Which of 15 crystals that contain oxygen has a density of 8.42 g/cm³, to within 0.20 g/cm³? Each candidate is calculated in turn with PBEsol in the unnamed plane-wave code. The mean atomic mass of each candidate is already known and is listed below.

```
candidate   structure  mean atomic mass (u)
BaAl2O4        P6_322                  36.5
CrPb2O5          C2/m                  68.3
Sr3ZrOsO7        I4mm                  54.7
CdPbO2         P4/mmm                  87.9
MgZnCd2O4        Amm2                  47.3
SrHfTiSnO6       Pmm2                  52.9
CaTiO3           P4mm                  27.2
ScVPb2O6         Amm2                  60.6
Ba3Hf2PbO9     P4/mmm                  74.7
CaO2             C2/c                  24.0
PbO2             Pbcn                  79.7
Ba2VMnO6       P4/mmm                  47.7
HfTiZn2O6          R3                  45.3
ZnCu2O4        I4_1/a                  36.6
LiTaNbAgO6         R3                  48.5
```

Earlier results for crystals that contain oxygen show that those with a higher mean atomic mass mostly have a higher density, which guides the choice of candidate.

The search starts with ScVPb2O6, which gives 7.50 g/cm³. As the result is too low, the search moves to a higher mean atomic mass, choosing CrPb2O5 (68.3 u). This gives 7.09 g/cm³. For CrPb2O5 the result moves away from the target, which shows that the mean atomic mass does not decide everything. As the result is too low, the search moves to a higher mean atomic mass, choosing PbO2 (79.7 u). This gives 9.65 g/cm³. On a linear estimate, the target corresponds to a mean atomic mass near 74.2 u. Among the remaining crystals Ba3Hf2PbO9 is closest, at 74.7 u, and its result is 8.40 g/cm³. This is the crystal being sought, so the search ends here.